The biaxial strain in the (0001) plane is sought at which the mean nearest-neighbour distance of CoNi4Cu5 (P-6m2) comes to 2.45 Å (tolerance 0.01 Å). Method: PET-MAD-S 1.6 in UPET. The available settings are -2.25, -1.5, -0.75 and 0 %, and no others.

First, at 0 %, the result is 2.47 Å. Stretching a crystal usually moves its atoms apart. With the value too high, the search moves to -0.75 %, which gives 2.45 Å. The target of 2.45 Å is met within the tolerance, and the search stops here.